At what biaxial strain in the (0001) plane does the in-plane stress of Nb3WTeSe7 (P3m1) reach -2.68 GPa, to within 0.30 GPa? In this example we answer that question with PBE+D3(BJ) calculations in VASP. You cannot pick any setting you like, though. A run can be carried out at -1.5, -0.75, +0.75 and +1.5 % only.

We begin at +0.75 %, which gives 1.32 GPa. At the moment the value is too high. It helps to recall that more stretching needs more tensile stress. Following this, we choose -0.75 %, and the result is -1.36 GPa. Fitting a straight line to the last two runs puts the target at about -1.49 %. Running at the nearest available setting, -1.5 %, we obtain -2.74 GPa. This is within the tolerance, so the search ends here.